The volume per atom of Al8NiCuMo2 (P4/mmm) as a function of biaxial strain in the (100) plane

I sought the biaxial strain in the (100) plane at which the volume per atom of Al8NiCuMo2 (P4/mmm) comes to 16.94 Å³ with a tolerance of 0.03 Å³, running PBEsol calculations in the unnamed plane-wave code at several settings. Calculations are available only at the following settings: -3.6, -2.4, -1.2 and 0 %.

I started the search at -3.6 %, where the value comes out as 16.55 Å³.
It is known that stretching a crystal usually gives it more volume. With the current value too low, this points me towards -2.4 %, where the result is 16.73 Å³.
From the last two runs, a linear estimate puts the target at roughly -1.0 %. At -1.2 %, the nearest available setting, the result is 16.93 Å³.
This meets the target of 16.94 Å³ within the tolerance, which concludes the search.